Which biaxial strain in the (001) plane gives ZrHfO4 (P-4m2) a minimum direct gap of 4.3 eV? A deviation of up to 0.1 eV is accepted. The minimum direct gap is calculated with LDA in the unnamed plane-wave code. Only 0, +0.8, +1.6 and +2.4 % are open to calculation.

At +2.4 %, the result is 3.8 eV.

The result is too low, and the first run sat at the edge of the range. So only one direction is left. Running +0.8 % gives 4.1 eV.

By a linear estimate, the target lies at about -0.27 %. The closest available setting is 0 %, and it gives 4.3 eV.

Close enough to the target of 4.3 eV. The search ends after three runs.